The question is which of 12 crystals that contain germanium has a minimum direct gap of 1.73 eV, within 0.10 eV. The minimum direct gap was calculated for one candidate at a time, with HSE06 in VASP. Before these calculations, the structures were relaxed with a different method, PBEsol. Below, the candidates are listed with their mean atomic mass, known in advance.

```
candidate,structure,mean atomic mass (u)
Ge2TeSe,P3m1,87.96
Zr2HfGeS8,C222,57.50
Si4Ge5Sn,Cm,59.42
Hf2TiGeO8,P2/m,50.46
GeC,wurtzite,42.32
Ti3GeO8,C222,28.69
SiGe6O8,P6_3mc,39.46
SiGeAs2O,Cc,53.31
Li4GeO4,Cmcm,18.27
Si2Ge3,R3m,54.81
Ge2SnTe3,Immm,107.80
ZrGe2N4,R3m,41.79
```

For crystals that contain germanium, previous results indicate that the mean atomic mass and the minimum direct gap tend to move in opposite directions: where the mean atomic mass is higher, the minimum direct gap is mostly smaller. This informs the order of candidates.

For the first candidate, Hf2TiGeO8, the minimum direct gap comes out as 3.85 eV. Since the result is above the target, I chose a crystal with a higher mean atomic mass, namely Ge2TeSe (87.96 u), which gave 0.66 eV. That is too low, so the next candidate should have a lower mean atomic mass: Si4Ge5Sn, at 59.42 u. It gave 1.22 eV. Since the result is below the target, I chose a crystal with a lower mean atomic mass, namely SiGeAs2O (53.31 u), which gave 1.70 eV. That matches the target of 1.73 eV, so this crystal is the one looked for.